# Which of the crystals of space group I4/mmm has the wanted mean nearest-neighbour distance

I wanted one of 15 crystals of space group I4/mmm with a mean nearest-neighbour distance of 2.8890 Å, within 0.0300 Å. The candidates were calculated one by one with PBEsol in Quantum ESPRESSO. The table lists the mean atomic mass of each candidate, which was known beforehand:

| candidate | mean atomic mass (u) |
|---|---|
| Bi2SO2 | 96 |
| InNi3 | 73 |
| CoNi2Cu2 | 61 |
| Ba3Mo2O7 | 60 |
| HfTi3H8 | 28 |
| Ba4As2O | 102 |
| Sr3Ga2Se6 | 80 |
| Ba2Mn2Se2OF2 | 66 |
| Ba2RuO4 | 63 |
| Hf2Nb2C3 | 83 |
| Hf2Nb2VN5 | 66 |
| Au5Br4F | 132 |
| RbFe2As2 | 69 |
| Pb5Se4S | 138 |
| SrPd2P2 | 72 |

Among crystals of space group I4/mmm, the earlier data show mean atomic mass and mean nearest-neighbour distance mostly rising together: a higher mean atomic mass usually means a larger mean nearest-neighbour distance. The choice of candidates follows that. The first calculation is for InNi3. It gives 2.5739 Å. That's below the target. Next is Ba4As2O, whose mean atomic mass is higher at 102 u, and it gives 2.8777 Å. It's within the tolerance, so this is the one. Total: two runs.